# Finding the biaxial strain in the (001) plane at which AgF2 (Pbca) reaches a target volume per atom

We look for the biaxial strain in the (001) plane at which AgF2 (Pbca) has a volume per atom of 14.41 Å³. A difference of 0.02 Å³ is allowed. The runs use rev-vdW-DF2 in Quantum ESPRESSO. We can only run the calculation at 0, +1, +2 and +3 %. No other settings are available.

Our first calculation is at 0 %. It yields 14.10 Å³. With the value too low, and knowing that stretching a crystal usually gives it more volume, we choose +2 %. This run gives 14.29 Å³. By a straight line through the last two runs, the target lies near +3.3 %. The nearest setting is +3 %. It yields 14.40 Å³. The value matches 14.41 Å³ within the tolerance, and no further run is needed.